### A search of crystals of space group R3 for a given band gap

The band gap is to be calculated with PBEsol in Quantum ESPRESSO, one crystal at a time, until one of 15 crystals of space group R3 is found with a value of 1.948 eV, within 0.100 eV.

The table below summarises the formation energy for each candidate, taken from earlier calculations.

| candidate | formation energy (eV/atom) |
|---|---|
| ZrCdAu6Se6 | −0.2396 |
| Mg4SiGe3Se12 | −0.5247 |
| Li2TiWO6 | −2.5353 |
| Si3Sn3N8 | −0.3473 |
| Zr3Hf3C2N2 | −1.1646 |
| HfZnCdSnO6 | −2.0841 |
| TiV3O6 | −2.5579 |
| V2CuHO6 | −1.7358 |
| AlCo4Ge3 | −0.3402 |
| HfCd2SnO6 | −2.0406 |
| InCo4Ge3 | −0.1220 |
| GaCo4Ge3 | −0.2796 |
| NbV3W2C3 | −0.4237 |
| Li2ZrWO6 | −2.6241 |
| Fe3Co3Pd | 0.0637 |

A guide for the search comes from earlier results for crystals of space group R3. Within this group, a higher formation energy mostly goes with a smaller band gap. The first run is for ZrCdAu6Se6 and gives 0.439 eV. Because the last result falls short of the target, Zr3Hf3C2N2 is taken next for its lower formation energy of −1.1646 eV/atom. Its result is 0.000 eV. This runs against the rule of thumb: the result for Zr3Hf3C2N2 lies further from the target. The formation energy is therefore not the only thing that matters, and the search proceeds. Because the last result falls short of the target, Li2ZrWO6 is taken next for its lower formation energy of −2.6241 eV/atom. Its result is 3.200 eV. From the last two points, a straight line suggests a formation energy of about −2.0531 eV/atom. Among those left, HfCd2SnO6 is closest at −2.0406 eV/atom. Its result is 1.935 eV. With this the search is complete. This crystal meets the target of 1.948 eV within the tolerance.